Among 9 crystals that contain germanium, we want one whose effective hole mass comes to 1.4 mₑ, within 0.1 mₑ. Calculations run one candidate at a time with LDA in PySCF. Before these calculations, all structures were relaxed with r2SCAN+rVV10.

From earlier calculations, the band gap is already known for every candidate:

| candidate | band gap (eV) |
|---|---|
| Ge4TeSe3 (Pm) | 0.61 |
| GeSnS4 (P-3m1) | 0.55 |
| Ge2Sb2S5 (P-3m1) | 0.35 |
| Ge4Se3S (Pm) | 0.86 |
| Ge2TeSe (Pmc2_1) | 0.51 |
| Ge4TeSe3 (P2_1/m) | 0.60 |
| GeBi3SbTe7 (P3m1) | 0.41 |
| Ge4Te3Se (Pmc2_1) | 0.33 |
| GeBi2Se4 (R3m) | 0.33 |

Earlier results for crystals that contain germanium show that those with a larger band gap mostly have a larger effective hole mass, which helps choose where to look next.

Our first calculation is for Ge2TeSe and gives 0.4 mₑ. Too low a value calls for a larger band gap. The candidate Ge4Se3S, with 0.86 eV, is calculated next and gives 1.4 mₑ. With that, the crystal we were after is found, after two runs.